# Screening of crystals that contain oxygen for a target band gap

Among 13 crystals that contain oxygen, one with a band gap of 3.2 eV (tolerance 0.2 eV) is sought. Each candidate is calculated in turn at the PBE+D3(BJ) level in CP2K 2026.2. The crystal structures had been relaxed with PBEsol before these calculations. The mean atomic mass of each candidate is already known and is listed below.

```
candidate   structure  mean atomic mass (u)
Na3AuH4O4          Cm                  27.8
Al2GaInO6          R3                  33.5
LaAl2BiO6      P4/nbm                  49.8
ZnCdGeO4         Imma                  44.9
GaCuO2       P6_3/mmc                  41.3
Na6Se5O            P3                  45.7
GaIn3O6            R3                  51.0
AlAuO2           P3m1                  64.0
GaBSeO2          Ima2                  38.3
SiGeO4           P2_1                  27.5
SiGeO4             C2                  27.5
Na3SbO3         I-43m                  34.1
Sr2Tl2CuO6       Cmce                  67.6
```

Earlier results for crystals that contain oxygen show that those with a higher mean atomic mass mostly have a smaller band gap. This guides the choice of candidates.

Starting with SiGeO4 (C2), the result is 4.4 eV. The result exceeds the target. The next candidate has a higher mean atomic mass: GaBSeO2 (38.3 u), which gives 0.9 eV. The linear estimate is a mean atomic mass of about 31.2 u. Among the candidates not yet calculated, Al2GaInO6 is closest with 33.5 u. It gives 3.1 eV. The crystal therefore matches the target, and no further candidates are needed.